### A search among crystals of space group R3m for a prescribed maximum atomic spin moment

Which of 10 crystals of space group R3m has a maximum atomic spin moment of 1.521 μB, within 0.100 μB? The candidates are calculated one by one with PBE in CP2K 2026.2.

The density of states near the Fermi level of each candidate is known from earlier calculations and is listed below.

| candidate | DOS within 0.2 eV of the Fermi level (states/eV per atom) |
|---|---|
| Mn2NiCuSb2 | 0.29 |
| Mn2NiAuSb2 | 0.21 |
| MgMnAs2 | 0.35 |
| ZrRuPb2O6 | 0.29 |
| K2RuBr3Cl3 | 0.64 |
| MnCdO2 | 0.15 |
| Mn2CoCuSb2 | 0.29 |
| Mn2NiAuAs2 | 0.22 |
| Al2CoCu2 | 0.62 |
| CrCuAsI | 0.18 |

The choice is guided by earlier results for crystals of space group R3m, in which those with a higher density of states near the Fermi level mostly have a smaller maximum atomic spin moment. The first candidate is Mn2NiCuSb2, whose maximum atomic spin moment comes out as 4.620 μB. This is too high, so a crystal with a higher density of states near the Fermi level is taken next: K2RuBr3Cl3, whose density of states near the Fermi level is 0.64 states/eV per atom. It gives 1.441 μB. The result matches the target of 1.521 μB, so this is the crystal that was looked for.